We wish to determine the pressure that brings the lattice parameter c of AgSn2 (P6/mmm) to 2.97 Å, to within 0.01 Å. The calculations are made in VASP with r2SCAN. The calculations can be carried out only at the following settings: 0, 2, 4 and 6 GPa.

To begin with, we try 0 GPa, and the result is 3.03 Å.

The current value is too high. From physics we expect the following: pressure usually shortens the lattice parameters. Following this, we continue with 2 GPa and obtain 3.00 Å.

The last two runs define a straight line, which crosses the target at approximately 4.0 GPa. At the nearest available setting, 4 GPa, we obtain 2.97 Å.

This lies within the tolerance, and we stop the search at this point.